Among 12 crystals of space group P-6m2 that contain sulfur, we want one whose formation energy is -0.626 eV/atom, within 0.060 eV/atom. The formation energy comes from PBE calculations in Quantum ESPRESSO 7.5, one crystal at a time.

The table below shows the mean nearest-neighbour distance for each candidate. These values come from earlier calculations.

\begin{tabular}{lr}
\hline
candidate & mean nearest-neighbour distance (Å) \\
\hline
Ni2SeS & 2.4288 \\
BaSrHf2S6 & 2.7173 \\
V2SeS & 2.4888 \\
CoCuS2 & 2.1856 \\
BaSrTi2S6 & 2.6150 \\
La2Se2S & 2.9259 \\
Ca4MnS5 & 2.6917 \\
Pb6TeSe4S & 3.0225 \\
Y2Te2S & 2.9108 \\
Li6CS & 2.1609 \\
BaSrZr2S6 & 2.7315 \\
V2CuAuS4 & 2.2873 \\
\hline
\end{tabular}

For crystals of space group P-6m2 that contain sulfur, earlier results show that a larger mean nearest-neighbour distance mostly goes with a lower formation energy. We use this to pick the next candidate.

Candidate 1 is BaSrHf2S6. We get a formation energy of -1.746 eV/atom. The result is too low. Next comes a crystal with a smaller mean nearest-neighbour distance. We take V2CuAuS4 (2.2873 Å) and get -0.614 eV/atom. This value is close enough to -0.626 eV/atom. We have found our crystal.